What biaxial strain in the (0001) plane gives Co3Sn2S2 (R-3m) the density we are after

To find the biaxial strain in the (0001) plane at which Co3Sn2S2 (R-3m) has a density of 7.10 g/cm³ (within 0.01 g/cm³), I did a series of PBE runs with GPAW 26.7.0. I should mention that I'm limited to -1, -0.5, 0, +0.5 and +1 %, and runs at any other setting aren't possible.

At +0.5 %, the starting point, the result was 7.15 g/cm³. So far the value had come out too high. As stretching a crystal usually lowers its density, the sensible next step was +1 %, and that run gave 7.10 g/cm³. That falls within the tolerance, so no further runs were needed.